The question here is at which pressure the lattice parameter c of LiNbO2 (P6_3/mmc) reaches 10.4485 Å, within 0.0080 Å. We answer it with PET-OMat-S calculations in UPET. Calculations are possible at 0, 1.5, 3 and 4.5 GPa, and at no other settings.

At 1.5 GPa, the first calculation comes out at 10.5434 Å. The current result is too high. It is known that pressure usually shortens the lattice parameters, so the search continues with 3 GPa. This gives 10.4951 Å. Going by a straight line through the two latest results, the target should be at roughly 4.4 GPa. So we take 4.5 GPa, the nearest available, and obtain 10.4512 Å. The result falls within the tolerance, which completes the search.